Setting the density of AlGa5Sb6 (C222) through the biaxial strain in the (001) plane

The density of AlGa5Sb6 (C222) is to be brought to 5.55 g/cm³, within 0.01 g/cm³. The required biaxial strain in the (001) plane is found by runs with PET-MAD-S 1.6, done in UPET. No settings other than -4.5, -3, -1.5 and 0 % can be used for the runs.

The first run is made at 0 %. It gives 5.27 g/cm³. The present value is too low. The side to search is set by a known relation: stretching a crystal usually lowers its density. Accordingly −3 % is used. It yields 5.45 g/cm³. By a linear estimate, about −4.7 % is needed. This is rounded to −4.5 %. There, 5.55 g/cm³ is obtained. The tolerance is met, so no further runs are needed.

The following table shows all runs described so far. Earlier runs are placed first.

```
strain (%)  density (g/cm³)
0                      5.27
−3                     5.45
−4.5                   5.55
```